Among 11 crystals that contain antimony, find one with a density of 7.588 g/cm³ (tolerance 0.100 g/cm³). Calculations: PBEsol in VASP, one candidate per run. For all candidates the mean atomic mass is known already:

\begin{tabular}{lrr}
\hline
candidate & structure & mean atomic mass (u) \\
\hline
AlGa2InSb4 & Pm & 96 \\
Ga4Sb3N & P-4m2 & 82 \\
NbFeSb & half-Heusler & 90 \\
AlGa2SbN4 & P3m1 & 43 \\
CuGeSbSe & R3m & 84 \\
Mn3Cu3BiSb2 & P3m1 & 90 \\
Zr2GaSb3 & P-4m2 & 103 \\
GaIn2Sb3N6 & Cm & 62 \\
In3SbS3 & R3c & 80 \\
CuSb4 & Ccce & 110 \\
SbNO & I2\_12\_12\_1 & 51 \\
\hline
\end{tabular}

Earlier results for crystals that contain antimony show that a higher mean atomic mass mostly goes with a higher density, which guides the choice here.

Starting with AlGa2InSb4: 5.277 g/cm³. As the value fell short of the target, CuSb4, whose mean atomic mass is higher at 110 u, was calculated next and gave 7.541 g/cm³. This crystal fits, so the search stops.